Screening films with (11-20) faces for a wanted value of the ionisation energy

The task is to find, among 9 films with (11-20) faces, one with an ionisation energy of 5.5 eV ± 0.1 eV. Candidates are calculated one after another with PBE in GPAW. All calculations start from structures that were relaxed earlier with r2SCAN. Earlier calculations give the band gap for every candidate, as the following table shows.

<table>
<tr><th>candidate</th><th>crystal structure</th><th>film</th><th>band gap (eV)</th></tr>
<tr><td>Mg2PCl(11-20)</td><td>P-6m2</td><td>9.0 Å</td><td>1.795</td></tr>
<tr><td>Ba2PCl(11-20)</td><td>R-3m</td><td>9.2 Å</td><td>1.177</td></tr>
<tr><td>SiGe(11-20)</td><td>P-6m2</td><td>9.8 Å, H-capped</td><td>1.253</td></tr>
<tr><td>BaS(11-20)</td><td>NiAs type</td><td>6.6 Å</td><td>1.498</td></tr>
<tr><td>MgTe(11-20)</td><td>wurtzite</td><td>13.8 Å</td><td>2.578</td></tr>
<tr><td>AlInSbP(11-20)</td><td>R3m</td><td>4.3 Å</td><td>1.688</td></tr>
<tr><td>GeSnSeS(11-20)</td><td>R3m</td><td>6.0 Å</td><td>0.916</td></tr>
<tr><td>AlGaBAs3(11-20)</td><td>P3m1</td><td>7.7 Å</td><td>0.855</td></tr>
<tr><td>PbSbAsO6(11-20)</td><td>P312</td><td>10.4 Å</td><td>2.574</td></tr>
</table>

Among films with (11-20) faces, a larger band gap has mostly gone together with a higher ionisation energy in earlier results. The search uses this as a guide.

BaS(11-20) is calculated first, and its ionisation energy is 3.8 eV. The value is too low. We move to a larger band gap and take PbSbAsO6(11-20) (2.574 eV), which gives 6.8 eV. The value is too high. We move to a smaller band gap and take Mg2PCl(11-20) (1.795 eV), which gives 5.0 eV. The search is concluded at this step. Given the rule that guided it and the values obtained, the band gap sought lies between 1.795 eV and 2.574 eV. Among the candidates that have not been tried, there is none in this range. For comparison, the closest result was that of Mg2PCl(11-20), at 5.0 eV, after three runs in total.